The aim is to find the strain along [110] under uniaxial stress at which the volume per atom of PdRh (P4/mmm) reaches 14.742 Å³, within 0.006 Å³. Calculations with PBE in CP2K 2026.2 answer this. Calculations could be carried out at -3.6, -2.4, -1.2 and 0 % and at no other settings.

A first calculation at -3.6 % returns 14.667 Å³. The value obtained so far is too low. Since stretching a crystal usually gives it more volume, the search moves to -2.4 %. This run gives 14.699 Å³.

A straight line through the last two runs reaches the target at about -0.8 %. The nearest available setting is -1.2 %. It gives 14.739 Å³. This value meets the target of 14.742 Å³ within the tolerance. The search is complete.